**Screening crystals that contain chromium for a target formation energy**

The task is to identify, among 9 crystals that contain chromium, a crystal whose formation energy equals -1.89 eV/atom within 0.07 eV/atom. Calculations are performed with PBEsol in VASP 6.6.1 for one candidate at a time.

The following table lists the mean nearest-neighbour distance of each candidate, as known from earlier calculations.

| candidate | structure | mean nearest-neighbour distance (Å) |
|---|---|---|
| K3Cr2CuO8 | P-3m1 | 1.91 |
| CrIn2F4 | I4/mmm | 2.23 |
| CrGeTe2 | Pnnm | 2.84 |
| HfCrC2 | P4/mmm | 2.15 |
| CrFe4 | C2/m | 2.41 |
| Cr2BiSb3 | Pm | 2.66 |
| Cr3Si4As2 | C222 | 2.48 |
| CrCoRuSi | F-43m | 2.48 |
| NbCrN2 | Pmm2 | 2.10 |

In earlier results for crystals that contain chromium, those with a larger mean nearest-neighbour distance have mostly shown a higher formation energy too, and the selection of candidates relies on this.

As the first candidate we take HfCrC2. Its formation energy comes out at -0.23 eV/atom. The result is above the target, so we continue with K3Cr2CuO8, a candidate with a smaller mean nearest-neighbour distance (1.91 Å), and obtain -1.85 eV/atom. This lies within the tolerance around the target of -1.89 eV/atom, so this crystal is the one sought, found after two runs.